### Finding a target mean nearest-neighbour distance among crystals that contain vanadium

The task is to find, among 13 crystals that contain vanadium, one with a mean nearest-neighbour distance of 2.0942 Å, within 0.0400 Å. Candidates are calculated one by one with PBE in VASP 6.6.1.

The mean atomic mass of each candidate is already known:

```
candidate          mean atomic mass (u)
NaMgVO4 (Cmcm)                     23.2
VPt3 (Cu3Au type)                 159.0
NbV2Si6 (C2/m)                     40.4
ScVGe4 (F222)                      64.4
V3Cr3Ga2 (Pmm2)                    56.0
VWN2 (P-6m2)                       65.7
VCrO4 (Cmcm)                       27.8
Zr3VC2N2 (R-3m)                    47.1
Ta2VO6 (Cmmm)                      56.5
CaV2C2 (P4mm)                      33.2
NbVO5 (Cc)                         32.0
VMoSe4 (Cmmm)                      77.1
TiVMnCo (P4mm)                     53.2
```

Earlier data on crystals that contain vanadium help here. Those with a higher mean atomic mass tend to have a larger mean nearest-neighbour distance. So the mean atomic mass points to the next candidate.

The first candidate is VPt3. Its mean nearest-neighbour distance comes out at 2.7697 Å. Since the result is too high, the next candidate has a lower mean atomic mass. This is VMoSe4, with 77.1 u. Its result: 2.4761 Å. Too high. Next comes a crystal with a lower mean atomic mass, NbV2Si6 (40.4 u). Result: 2.5880 Å. NbV2Si6 breaks the rule of thumb. Its result lies further from the target. Other factors besides the mean atomic mass matter. The search continues. Since the result is too high, the next candidate has a lower mean atomic mass. This is NaMgVO4, with 23.2 u. Its result: 1.8400 Å. Linear estimate from the last two results: a mean atomic mass of about 29.0 u. The nearest remaining candidate is VCrO4 (27.8 u). Result: 1.7651 Å. With VCrO4 the result got worse, not better. So the mean atomic mass is not the whole story. The search continues. Since the result is too low, the next candidate has a higher mean atomic mass. This is CaV2C2, with 33.2 u. Its result: 2.0827 Å. The result is within the tolerance. The search ends with this crystal.